Among 15 films that contain oxygen, one with an electron affinity of 1.55 eV is sought, within 0.20 eV. The candidates are calculated one by one with PBE+D4 in CP2K 2026.2. The crystal structures were relaxed with PBE before these calculations. The table below lists the band gap of each candidate. These values come from earlier calculations.

```
candidate      crystal structure    film  band gap (eV)
AlGaO3(0001)                 R-3  17.9 Å          3.538
Sr4As2O(100)              I4/mmm   9.7 Å          0.567
AlHO2(110)                  Pnma   6.9 Å          3.138
LuInO3(100)                 C2/m  11.7 Å          1.931
Ga2O3(100)                  C2/m   6.1 Å          2.027
MgO(001)               rock salt   8.5 Å          3.625
ZnHgO2(110)                 Cmmm   6.1 Å          0.185
ZnO(10-10)              wurtzite  11.4 Å          0.937
NaAuO2(100)                 C2/m   8.9 Å          0.856
BiSbO4(010)                 Cmmm  11.2 Å          0.743
ZnCdO2(11-20)               P3m1   3.4 Å          1.524
Al2O3(10-11)                R-3c   7.9 Å          3.622
TeO3(11-20)                 R-3c  10.1 Å          0.161
BaO(110)               rock salt   9.9 Å          1.374
LuAlO3(11-20)                R3c   7.9 Å          3.576
```

For films that contain oxygen, earlier data link band gap and electron affinity in opposite directions. A larger band gap mostly comes with a smaller electron affinity. The search follows this link.

The first candidate is ZnCdO2(11-20). Its electron affinity comes out as 4.38 eV. The value is too high. The next crystal, AlGaO3(0001), has a larger band gap of 3.538 eV. The result is 3.19 eV. This is too high. So a crystal with a larger band gap is next: MgO(001), with 3.625 eV. It gives 1.56 eV. This crystal is the one that was searched for.